**Matching a wanted longitudinal speed of sound within crystals that contain copper**

The aim here is to find, among 14 crystals that contain copper, one with a longitudinal speed of sound of 4.37 km/s to within 0.05 km/s. Each candidate gets its own EAM calculation in LAMMPS 22 Jul 2025, one after the other. Here is the mean atomic mass of each candidate, which we already know:

| candidate | structure | mean atomic mass (u) |
|---|---|---|
| FeNi2Cu | R3m | 59.19 |
| Ti2Al2Cu | R3m | 42.65 |
| CoCu2Pt | R3m | 95.28 |
| Co2CuAg | P4mm | 72.32 |
| CoCuAg2 | P-6m2 | 84.55 |
| CoNi2Cu2 | R-3m | 60.68 |
| Ti2Al3Cu | Cm | 40.04 |
| CoCu2Ag | R3m | 73.47 |
| CoCuAg2 | Pmm2 | 84.55 |
| NiCu2Ag | P-3m1 | 73.41 |
| TiCu4W | F-43m | 80.98 |
| Al2CoCu2 | R3m | 48.00 |
| CuAg6Pt7 | Amm2 | 148.31 |
| CuAg3 | Cu3Au type | 96.79 |

In earlier results for crystals that contain copper, those with a higher mean atomic mass have tended to show a lower longitudinal speed of sound, and we use that to choose the next candidate.

1. Starting with CuAg6Pt7, we get a longitudinal speed of sound of 3.67 km/s.
2. Since we fell short, the next candidate is CuAg3, whose mean atomic mass is lower at 96.79 u. It comes out at 4.06 km/s.
3. A linear estimate from the last two results points to a mean atomic mass near 55.84 u. The nearest remaining candidate is FeNi2Cu (59.19 u), which gives 5.11 km/s.
4. Too high. Going to a higher mean atomic mass, we tried CoCu2Pt (95.28 u) and got 3.99 km/s.
5. To bring the value up to the target, we chose a crystal with a lower mean atomic mass, namely CoCu2Ag at 73.47 u. The result is 4.32 km/s.

With that, we have found the crystal we wanted, and no further candidates need checking.